### Tuning the density of GeSn2N4 (I-42d) by pressure

This search looks for the pressure giving GeSn2N4 (I-42d) a density of 7.331 g/cm³, with a tolerance of 0.050 g/cm³. Each run is a PBE calculation in VASP. Only 0, 4, 8 and 16 GPa are on offer as run settings.

The first run, at 0 GPa, gives 6.273 g/cm³. 8 GPa was chosen next because pressure raises the density and the last value was too low. It comes out at 6.977 g/cm³.

Right direction, too short a step. Moving on to 16 GPa gives 7.307 g/cm³. This meets the target of 7.331 g/cm³ to within the tolerance, and the search ends.